Among 11 crystals of two elements, the aim is a Young's modulus of 357.6 GPa within 10.0 GPa. Candidates are calculated one after another with PBE+SOC in SIESTA 5.4.2.

Listed below is the mean nearest-neighbour distance for each candidate, as found in earlier calculations.

```
candidate    structure  mean nearest-neighbour distance (Å)
BaS          rock salt                                 3.22
MgTe       zinc blende                                 2.83
MgS        zinc blende                                 2.48
BaO          rock salt                                 2.80
InN           wurtzite                                 2.20
HfN          rock salt                                 2.27
CsF        zinc blende                                 2.85
CsF           P6_3/mmc                                 2.91
ZrN          rock salt                                 2.30
BaSe         rock salt                                 3.34
InN        zinc blende                                 2.20
```

Guiding the choice is a trend seen in earlier results for crystals of two elements: a larger mean nearest-neighbour distance mostly goes with a lower Young's modulus.

1. The search begins with BaS, which gives 62.7 GPa.
2. Too low. Moving to a smaller mean nearest-neighbour distance, the next choice is HfN (2.27 Å), which yields 358.7 GPa.

That is close enough to 357.6 GPa, so the search stops after two runs.